# Which pressure gives K3Sb (Fm-3m) the maximum zone-centre phonon frequency without LO shift we want

So for K3Sb (Fm-3m), we're looking for the pressure where the maximum zone-centre phonon frequency without LO shift comes out at 150 cm⁻¹, within 1 cm⁻¹. The runs are LDA, done in the unnamed code. Runs are possible at 0, 1, 2, 3 and 4 GPa. That's the full list.

Let's begin at 2 GPa. We get 137 cm⁻¹. The value is too low. To see which way it moves, we need a second run. At 3 GPa it's 143 cm⁻¹.

A linear estimate from the last two runs says about 4.2 GPa. Closest available is 4 GPa. It gives 150 cm⁻¹. That is close enough to 150 cm⁻¹. The search is done after three runs.